Looking for an ionisation energy of 3.99 eV within 0.06 eV among 11 films with (11-20) faces, calculating one candidate at a time with PW91 in SIESTA 5.4.2. The structures used here were relaxed with PBEsol first. The table below gives the band gap of each candidate, taken from earlier calculations.

```
candidate	crystal structure	film	band gap (eV)
Pb5TeSeS3(11-20)	R3m	6.4 Å	0.6
LaYO3(11-20)	P3m1	3.8 Å	3.3
ZnSnSbAs(11-20)	R3m	4.3 Å	0.7
ScZnInO4(11-20)	R3m	5.1 Å	1.8
Hf2NiPtSn2(11-20)	R3m	4.4 Å	0.3
Cd5SeS4(11-20)	R3m	4.2 Å	2.3
AlBN2(11-20)	R3m	5.7 Å	2.7
TiSiC2(11-20)	P6_3mc	8.1 Å	0.6
Mg3HgTe3S(11-20)	P3m1	8.9 Å	2.0
Cd4HgTe5(11-20)	R3m	9.2 Å	1.5
Sc2O3(11-20)	R3m	5.1 Å	3.6
```

In earlier results for films with (11-20) faces, those with a larger band gap mostly showed a higher ionisation energy. So we lean on the band gap when choosing. Starting with AlBN2(11-20): 5.34 eV. The last result is above the target, so the search moves to a smaller band gap. Hf2NiPtSn2(11-20), with 0.3 eV, gives 3.99 eV. Hf2NiPtSn2(11-20) does it, with 3.99 eV. That is two runs in total.